BaSrHf2O6 (Pmm2): finding the biaxial strain in the (100) plane that gives a chosen volume per atom

For BaSrHf2O6 (Pmm2) I wanted the biaxial strain in the (100) plane at which the volume per atom reaches 15.065 Å³, within 0.030 Å³. I searched for it with PBE calculations in Quantum ESPRESSO. Runs can be done at 0, +1, +2 and +3 % and at no other setting.

I began with a run at 0 % and got 14.600 Å³. The value so far is too low. Since stretching a crystal usually gives it more volume, I moved to +1 %, which gave 14.825 Å³. A straight line through the last two runs reaches the target at about +2.1 %. The nearest setting available is +2 %, and it gave 15.052 Å³. Since this lies within the tolerance, no further runs were needed. The search took three runs in total.